We sought which of 16 crystals that contain mercury has a minimum direct gap of 0.973 eV, within 0.060 eV, calculating the minimum direct gap one candidate at a time with PBE in VASP.

For every candidate, the mean atomic mass was available beforehand and is given below.

| candidate | mean atomic mass (u) |
|---|---|
| K4HgP2 (R-3m) | 60 |
| MgCd2HgTe4 (Amm2) | 120 |
| Hg3PbTe2Se2 (Pm) | 153 |
| Zn2Cd2HgS5 (Cm) | 72 |
| Hg3WPb3Sb2O14 (P321) | 82 |
| K2HgSiSe4 (I-4) | 78 |
| Zn2Cd5HgSe8 (P3m1) | 95 |
| Zn2BeHgS4 (P3m1) | 59 |
| CdHgS2 (P-4m2) | 94 |
| Ca2CdHgS4 (P3m1) | 65 |
| Zn2CdHg3S6 (P3m1) | 86 |
| Mg2Cd3HgTe6 (Cm) | 113 |
| HgPb4Te4Se (R3m) | 162 |
| MgHgS2 (Cm) | 72 |
| Mg7HgSe2S6 (Cm) | 45 |
| In2HgAs2Br2 (C2) | 106 |

In earlier results for crystals that contain mercury, crystals with a higher mean atomic mass mostly had a smaller minimum direct gap, which guides the selection here. For the first candidate, MgCd2HgTe4, the calculation gives 0.342 eV. With the result below the target, we turned to Zn2CdHg3S6, whose mean atomic mass of 86 u is lower, and found 0.209 eV. The result for Zn2CdHg3S6 runs counter to the rule of thumb and lies further from the target, so the mean atomic mass does not settle the matter by itself. Since the result falls short of the target, we moved to a lower mean atomic mass and calculated Mg7HgSe2S6 (45 u), obtaining 1.858 eV. On a linear estimate from the two most recent results, the target corresponds to a mean atomic mass near 67 u. The closest remaining candidate is Ca2CdHgS4, at 65 u. Its result is 0.876 eV. A linear estimate from the last two results places the target near a mean atomic mass of 63 u. The closest remaining candidate is K4HgP2, with 60 u. It gives 1.011 eV. This crystal is therefore the one that was looked for, and the search ends after five runs.